# AlGa2N3 (Imm2): locating the biaxial strain in the (001) plane that yields a chosen mean nearest-neighbour distance

The aim is to find the biaxial strain in the (001) plane that brings the mean nearest-neighbour distance of AlGa2N3 (Imm2) to 1.9154 Å, within a tolerance of 0.0004 Å. The calculations are carried out with PBEsol in the unnamed code. No settings other than 0, +0.5, +1 and +1.5 % could be computed in this series.

The first run, at 0 %, gave 1.9095 Å. Since the value so far is too low and stretching a crystal usually moves its atoms apart, the search continued with +1 %. This run gave 1.9152 Å. The target is thus met within the tolerance, and the search concludes.